### Screening crystals that contain oxygen for a target refractive index

This search covers 14 crystals that contain oxygen. The target is a refractive index of 2.624, with a tolerance of 0.030, and I calculate the candidates singly with PBEsol in VASP. Before choosing, I collected the band gap of each candidate from earlier calculations, as shown in the following table.

```
candidate     structure  band gap (eV)
NbAlPb2O6          Amm2            1.3
Rb3NaLi4O4           Pm            2.3
ScAlO3             C2/m            4.2
Zn2AlGa2InO8       C2/m            2.2
Ba2Cu2O3           C2/m            1.8
BaSrScNbO6           R3            2.9
TiGeO4             Pmma            2.1
SiGe2SnO8           P-1            1.8
ZnPb2O3            C2/m            1.8
SrZrO3              R3m            3.5
LiBO2             I-42d            7.1
KBe2BO3F2           R32            6.2
ScAl2InO6         P-3m1            2.9
K3TaO8            I-42m            3.2
```

To choose the next candidate, I relied on earlier results for crystals that contain oxygen: in these, a larger band gap mostly comes with a lower refractive index.

First I calculated Zn2AlGa2InO8, and the refractive index is 2.038. The value is below the target. I therefore chose NbAlPb2O6, with its smaller band gap of 1.3 eV, and got 2.638. I therefore ended the search here, since this is the crystal I set out to find.